## Finding the pressure at which SiPbS4 (I-4) reaches a target band gap

At what pressure is the band gap of SiPbS4 (I-4) 0.84 eV, to within 0.03 eV? We find out with PBEsol calculations in VASP. Runs are possible only at 0, 1.5, 3 and 6 GPa.

A run at 3 GPa opens the search with 0.45 eV. The result falls short of the target. With one run the direction is unknown, so the next run uses 1.5 GPa, which gives 0.60 eV. A linear estimate places the target at about -0.9 GPa. Since 0 GPa is the nearest available setting, the next run uses it and gives 0.85 eV. This meets the target of 0.84 eV within the tolerance, and the search stops.

The following table gives every run, in the order it was made.

| pressure (GPa) | band gap (eV) |
|---|---|
| 3 | 0.45 |
| 1.5 | 0.60 |
| 0 | 0.85 |